Looking through films that contain tellurium to match a required ionisation energy

Among 9 films that contain tellurium, the aim was to find one with an ionisation energy of 5.56 eV, within 0.03 eV. Each candidate was calculated separately with PBE in GPAW. From earlier calculations, the mean nearest-neighbour distance of every candidate was already known. These values are listed below.

```
candidate,crystal structure,film,mean nearest-neighbour distance (Å)
Mg3Cd3Te2SeS3(10-10),P31m,19.5 Å,2.5370
GaCuTeSe(010),Cc,8.3 Å,2.4514
Ge2SnTeSe2(11-20),P3m1,4.1 Å,2.6738
GeTe(11-20),R3m,10.5 Å,2.7327
Al4TeSeC2(11-20),–,"7 Å, Se at the surface",2.0683
MgHg2Te2Se(100),I-4m2,4.6 Å,2.7037
GeSnTeSe(11-20),R3m,8.5 Å,2.7123
ZnCdTe2(11-20),P3m1,4.5 Å,2.6412
NaBiTeSe(11-20),R3m,6.5 Å,2.8711
```

For films that contain tellurium, earlier results had shown that a larger mean nearest-neighbour distance mostly went with a lower ionisation energy. The next candidate was chosen with this in mind.

The first candidate was Mg3Cd3Te2SeS3(10-10), with a calculated ionisation energy of 5.87 eV. To bring the value down, a candidate with a larger mean nearest-neighbour distance was needed. The choice was GeSnTeSe(11-20), at 2.7123 Å, and its result was 4.78 eV. A straight line through the last two results put the target at a mean nearest-neighbour distance of about 2.5869 Å. Of the remaining candidates, ZnCdTe2(11-20) came closest, with 2.6412 Å, and it gave 5.54 eV. This identified the crystal that had been sought, so no more candidates were checked.